Target: a lattice parameter a of 4.0186 Å for Ba3ZrTi2O9 (P4mm), within 0.0050 Å. The pressure is varied in MACE-MPA-0 runs with MACE. The only available settings are 0, 5, 10 and 15 GPa.

At 0 GPa, the first run gives 4.1109 Å. Pressure usually shortens the lattice parameters. With the current value too high, the next setting is 10 GPa, which yields 4.0504 Å. Drawing a straight line through the last two results puts the target near 15.3 GPa. The closest available setting is 15 GPa, which gives 4.0186 Å. That is close enough to the target of 4.0186 Å, and the search stops after three runs.